Required biaxial strain in the (010) plane for a given in-plane stress of AuTe2I (Pmma)

This memo records a search for the biaxial strain in the (010) plane at which AuTe2I (Pmma) reaches an in-plane stress of 0.866 GPa, give or take 0.200 GPa. All runs use PBE+D3(BJ) in CP2K. My runs are limited to -3, -1.5, +1.5 and +3 %.

At +3 % the result is 1.752 GPa. Status: the value is too high. From physics, more stretching needs more tensile stress. I therefore ran -1.5 % next, which returned -1.028 GPa.

A linear estimate from the last two points puts the target near +1.6 %. I ran the closest setting, +1.5 %, and got 0.932 GPa. This is close enough to the target of 0.866 GPa, and the search ends after three runs.